Which of 11 single layers that contain sulfur has an electron affinity of 5.01 eV, within 0.08 eV? We calculate the electron affinity for one candidate at a time, with PBE in GPAW. We already know the band gap of every candidate from earlier calculations. Here they are.

| candidate | band gap (eV) |
|---|---|
| Ge4SeS3 | 1.464 |
| SiGeSn2S8 | 0.779 |
| Zr3PtSeS7 | 0.687 |
| ZrSnSe2S2 | 0.000 |
| Zr2Hf2Te3Se3S2 | 0.186 |
| Al4Se3S | 2.003 |
| SiGeSn2Se4S4 | 0.471 |
| Sc2Se2S | 1.316 |
| ZrHf3Se6S2 | 0.604 |
| Pt3Se4S2 | 1.471 |
| Al2GaSe2S | 2.113 |

We draw on earlier results for single layers that contain sulfur. In these, a larger band gap mostly means a smaller electron affinity. That steers the choice.

We start with ZrSnSe2S2. The result is 6.19 eV.

Too high. SiGeSn2S8 has a larger band gap, 0.779 eV. Its result is 5.69 eV.

Fit a straight line to the last two results. The target sits at a band gap of about 1.838 eV. Al4Se3S, with 2.003 eV, is the best match left and yields 3.90 eV.

The last two results give a linear estimate: a band gap of about 1.244 eV. We take Sc2Se2S, at 1.316 eV, as the nearest remaining candidate. It gives 5.05 eV.

This is within the tolerance of the target, and the search stops after four runs.